What biaxial strain in the (001) plane gives CsCl (CsCl type) a volume per atom of 37.9 Å³, within 0.1 Å³? PET-OMat-S calculations in UPET provide the answer. The choice is limited to 0, +0.5, +1 and +1.5 %, since runs are possible only there.

A first run at 0 % yields 37.3 Å³. +1 % comes next and gives 37.9 Å³. It was chosen because the value so far is too low and stretching a crystal usually gives it more volume. This is within the tolerance, so the search ends after two runs.